The question here is which of 11 crystals that contain silver has a shear modulus of 11 GPa, within 1 GPa. The shear modulus is calculated with r2SCAN in the unnamed plane-wave code, one candidate at a time. The following table gives the formation energy of the candidates, as found in earlier calculations.

| candidate | structure | formation energy (eV/atom) |
|---|---|---|
| VAg3 | P4/mmm | 0.15 |
| AgBr | rock salt | -0.55 |
| Li2MgAg | P4/mmm | -0.12 |
| TaAg5 | C2/m | 0.23 |
| AgAuSn2 | P-3m1 | -0.05 |
| CdAg2SnTe3S | Cc | -0.30 |
| Li3Ag5O4 | C2/m | -0.78 |
| ZnAg2SnS4 | I-4 | -0.52 |
| NiAgSn2 | P-3m1 | -0.06 |
| AgIrW2 | Pmm2 | 0.28 |
| CuAgSn | half-Heusler | 0.09 |

The choice is guided by a trend seen in earlier results for crystals that contain silver: a higher formation energy mostly comes with a higher shear modulus.

A first calculation for CuAgSn yields a shear modulus of 23 GPa. Since the result is too high, we move to NiAgSn2, whose formation energy of -0.06 eV/atom is lower. Its result is 37 GPa. With NiAgSn2 the result moved away from the target, so the formation energy does not account for everything. Being above the target, this points to a lower formation energy, so we try CdAg2SnTe3S at -0.30 eV/atom. It yields 13 GPa. The value lies above the target, so the next candidate should have a lower formation energy. We choose ZnAg2SnS4 (-0.52 eV/atom) and obtain 17 GPa. The result for ZnAg2SnS4 moved away from the target, against the rule of thumb, so the formation energy is evidently not all that matters. Being above the target, this points to a lower formation energy, so we try AgBr at -0.55 eV/atom. It yields 10 GPa. That settles the search: this crystal is the one that was looked for.